# Finding the share of Ni replaced by Ag that gives AlNi (CsCl type) a chosen lattice parameter a

Our target is a lattice parameter a of 2.99 Å for AlNi (CsCl type), with a tolerance of 0.02 Å. The setting we vary is the share of Ni replaced by Ag, and each run uses LDA in VASP 6.6.1. Only the settings 0, 25, 50, 87.5 and 100 % can be used for runs.

A first run at 0 % yields 2.84 Å.
With the first result too low and the first setting already at the edge of the range, there is only one direction left to search. Running 50 % next gives 2.99 Å.
The result is within the tolerance, which ends the search.